Among 11 crystals that contain antimony, which one has a band gap of 3.06 eV, to within 0.03 eV? Each candidate is calculated in turn with LDA, using GPAW. Before these calculations, all structures were relaxed using PBEsol.

The table below lists the mean atomic mass of each candidate, which is already known.

| candidate | mean atomic mass (u) |
|---|---|
| TaNbSb4 (P2/m) | 127 |
| Ba2InSbSe5 (Cmc2_1) | 101 |
| Al4Sb2AsP (I-42m) | 57 |
| FePd6Sb (P4/mmm) | 102 |
| GaPb2SbO6 (P4/mmm) | 70 |
| KMnSb (P4/nmm) | 72 |
| InTlSbN (P3m1) | 114 |
| Na3SbO3 (I-43m) | 34 |
| Al4SbAs2P (Pmm2) | 51 |
| InCd2SbO2 (I4/mmm) | 82 |
| AlGaIn2Sb4 (Pm) | 102 |

In earlier results for crystals that contain antimony, crystals with a higher mean atomic mass have usually had a smaller band gap. The search makes use of this trend.

The search begins with Al4Sb2AsP, for which the result is 0.59 eV. The value lies below the target, and the next choice is therefore Na3SbO3, with a lower mean atomic mass of 34 u. Its result is 3.05 eV. As this falls within the tolerance, the search ends with this crystal, after two runs in total.